### Selecting one of the films with (100) faces by its ionisation energy

To find which of 13 films with (100) faces has an ionisation energy of 4.698 eV within 0.100 eV, I calculated the candidates one by one with LDA in VASP.

Earlier calculations provide the band gap for each candidate, as listed in the following table.

```
candidate,crystal structure,film,band gap (eV)
YSc5N6(100),C2/m,9.6 Å,0.22
LaLuO3(100),Pnma,5.9 Å,2.99
Zn3SeS2(100),Imm2,5.7 Å,2.03
NaAg2SbS4(100),I-42m,15.2 Å,0.85
Si3Ge(100),C2/m,"18.9 Å, H-capped",0.66
SiO2(100),P4_12_12,4.9 Å,5.70
CuAsS(100),Pnma,5.6 Å,0.34
ZrO2(100),Pca2_1,10.4 Å,3.45
Ga2InAs3(100),Imm2,6.1 Å,0.18
Cs2TiIBrCl4(100),I4mm,7.4 Å,1.51
CsPbBr3(100),I4/mcm,7.9 Å,2.47
TiSnO4(100),I-4m2,3.8 Å,2.95
Li2Bi2Se3S(100),Imm2,5.6 Å,0.91
```

Earlier results for films with (100) faces show that those with a larger band gap mostly have a higher ionisation energy. I used this to guide the choice of the next candidate. The ionisation energy of YSc5N6(100), the first candidate, is 3.623 eV. Because this is too low, I picked Cs2TiIBrCl4(100) next, with a larger band gap (1.51 eV). The calculation yields 6.451 eV. The last two results, joined by a straight line, point to a band gap of about 0.71 eV. Among those left, Si3Ge(100) is closest, at 0.66 eV. It yields 4.702 eV. That is within the tolerance of the target, and I stopped the search at this crystal.